There are 11 films that contain copper to choose from. We look for one with a work function of 4.835 eV, within 0.040 eV, calculating one candidate at a time with LDA in CP2K.

The following table gives the mean nearest-neighbour distance of the candidates. The values come from earlier calculations.

| candidate | crystal structure | film | mean nearest-neighbour distance (Å) |
|---|---|---|---|
| Al2NiCu(110) | P4/mmm | 8.2 Å | 2.43 |
| Cu2Sn3(0001) | P6_3/mmc | 6.3 Å | 2.62 |
| La3Cu4Hg2(11-20) | – | 8 Å, Cu at the surface | 2.71 |
| Al2Ni3Cu(110) | – | 12 Å, Cu at the surface | 2.38 |
| AlCu(11-20) | R-3m | 5.5 Å | 2.44 |
| La2Al6NiCu(100) | – | 8 Å, Ni at the surface | 2.54 |
| La2Al6CoCu(100) | – | 8 Å, Co at the surface | 2.53 |
| Al4Cu(110) | I4/mmm | 6.0 Å | 2.63 |
| CuSe2(001) | Pa-3 | 9.1 Å | 2.40 |
| TiAl2Cu(100) | Pmn2_1 | 4.1 Å | 2.48 |
| Al5Cu2(110) | – | 10 Å, Cu at the surface | 2.46 |

Among films that contain copper, a larger mean nearest-neighbour distance has in earlier results mostly gone together with a smaller work function. The search draws on this tendency.

A first calculation for La3Cu4Hg2(11-20) gives a work function of 3.506 eV.

The next candidate, Al2NiCu(110), has a smaller mean nearest-neighbour distance of 2.43 Å, since the last result was too low. It gives 4.862 eV.

This meets the target of 4.835 eV within the tolerance. The crystal sought has been found after two runs.